Identification of a crystal with a specified density among crystals that contain silicon

Among 9 crystals that contain silicon, a crystal is sought whose density is 7.7 g/cm³, to within 0.2 g/cm³. For this purpose the density is calculated candidate by candidate with PET-OMat-S using UPET.

Values of the mean atomic mass, known beforehand for every candidate, are collected in the following table.

```
candidate   structure  mean atomic mass (u)
Ni7Si4          P-6m2                  47.6
ZrV2W3Si3        Amm2                  92.1
MgZrIr6Si4     P6/mmm                 115.1
SiGe3            Cmcm                  61.5
Hf3TiSi8         C222                  67.3
CoIr2Si6         Immm                  68.0
Ti4SiGe         P-6m2                  48.7
ZrTaW2Si8        C222                  72.0
Pd2SiGe          Pmma                  78.4
```

Among crystals that contain silicon, earlier results indicate that the density is mostly higher where the mean atomic mass is higher. The candidates are selected with this in mind.

For the first candidate, Hf3TiSi8, the calculation gives 7.1 g/cm³.

To raise the result, a crystal with a higher mean atomic mass is required, and ZrTaW2Si8, with 72.0 u, is selected. It gives 8.2 g/cm³.

If the last two results are joined by a straight line, the target corresponds to a mean atomic mass of about 69.9 u. Among the remaining crystals, CoIr2Si6, at 68.0 u, lies nearest. It yields 7.7 g/cm³.

The target of 7.7 g/cm³ is met within the tolerance, and the search among the crystals ends here.